At which share of Ga replaced by Al does the band gap of ZnGa4CdO8 (C2/m) come to 1.9 eV, within 0.1 eV? Calculations with PBE in VASP 6.6.1 are used to answer this. Calculations are available only at the following settings: 0, 25, 50, 75 and 100 %.

Starting at 0 %, the result is 0.8 eV. With the first value too low at an end of the available range, all remaining settings lie on one side of it. Next comes 50 %, at which the result is 1.6 eV. A linear estimate from the last two runs puts the target at about 69 %. The closest setting available is 75 %, and it gives 1.9 eV. This value is acceptable, being within the tolerance, and the search concludes with three runs in all.